Calculations with PET-OMAD-S in UPET are used to find out at which pressure the volume per atom of Mg3Sb2 (P-3m1) equals 24.146 Å³, within 0.080 Å³. Only the following settings are available for runs: 0, 1, 2 and 3 GPa.

At 0 GPa, the starting point, the result is 25.700 Å³. Our current result is too high. We know that pressure lowers the volume per atom, and this tells us to move to 1 GPa. There the value is 25.152 Å³. From a straight line through the last two points we estimate 2.8 GPa. The closest setting available is 3 GPa, giving 24.166 Å³. The value falls within the tolerance, so no further runs are needed. In all, the search took three runs.

Here is the full list of runs from this exercise, kept in the order of calculation.

| pressure (GPa) | volume per atom (Å³) |
|---|---|
| 0 | 25.700 |
| 1 | 25.152 |
| 3 | 24.166 |